The aim was to find the biaxial strain in the (010) plane at which the mean nearest-neighbour distance of TaNbAsP (Imm2) came to 2.5499 Å, within 0.0020 Å. The runs used PBE in CP2K 2026.2. Only a fixed set of settings was available for the simulations: -3.6, -2.4, -1.2 and 0 %.

A first calculation at 0 % yielded 2.5640 Å.

The value so far was too high. Since stretching a crystal usually moves its atoms apart, the next run used −2.4 %, which gave 2.5391 Å.

A straight line through the last two runs reached the target at about −1.4 %. The nearest available setting was −1.2 %, which gave 2.5512 Å.

With that, the target of 2.5499 Å was met, and the search stopped.